## Tuning the elastic constant C13 of HfO2 (P4_2/nmc) by pressure

The question considered here is the pressure at which HfO2 (P4_2/nmc) attains an elastic constant C13 of 99.21 GPa, with a tolerance of 2.00 GPa. Calculations with PET-OMAD-S, carried out in UPET, are used to answer it. Calculations are available only at 0, 2.5, 5 and 7.5 GPa.

A first calculation at 2.5 GPa yields 66.03 GPa. The value is lower than the target. To establish which way to proceed, a second calculation is performed at 5 GPa, which yields 81.08 GPa. A straight line through the last two runs reaches the target at about 8.0 GPa. The nearest available setting lies at 7.5 GPa, where the result is 99.48 GPa. This satisfies the tolerance. The search therefore ends, having required three runs in total.